## Choosing among crystals of four elements by elastic constant C33

This example searches among 9 crystals of four elements. The goal is an elastic constant C33 of 102.52 GPa, within 8.00 GPa. Each run calculates one candidate with optPBE-vdW in VASP 6.6.1.

Each candidate's formation energy is known from earlier calculations and is shown in the table.

| candidate | structure | formation energy (eV/atom) |
|---|---|---|
| ZnAlPSe | R3m | -0.71 |
| ZnAlSbSe | R3m | -0.46 |
| NaZn2AlTe4 | I-42m | -0.56 |
| ZnAlSeN | R3m | -0.65 |
| Zn2GaPN4 | I-4 | -0.50 |
| SiBPN4 | R3 | -0.87 |
| Zn2AlAuTe4 | I-42m | -0.38 |
| Zn2AlAgTe4 | I-42m | -0.42 |
| Zn3Be2Se4S | I-4m2 | -0.80 |

Among crystals of four elements, a higher formation energy mostly goes with a lower elastic constant C33. This is known from earlier results, and it guides our choice.

The first candidate is Zn2GaPN4. Its elastic constant C33 comes out as 252.80 GPa. Too high. We move to a higher formation energy and choose Zn2AlAuTe4 (-0.38 eV/atom). This gives 60.14 GPa. Fit a straight line to the last two results. The target then lies at a formation energy of roughly -0.41 eV/atom. So we take Zn2AlAgTe4, whose formation energy is -0.42 eV/atom. It gives 56.64 GPa. The value for Zn2AlAgTe4 went away from the target. The formation energy is clearly not the only factor. The search continues. We are too low. A crystal with a lower formation energy should help. ZnAlSbSe has -0.46 eV/atom and gives 98.13 GPa. So this is the crystal we wanted. The search took four runs.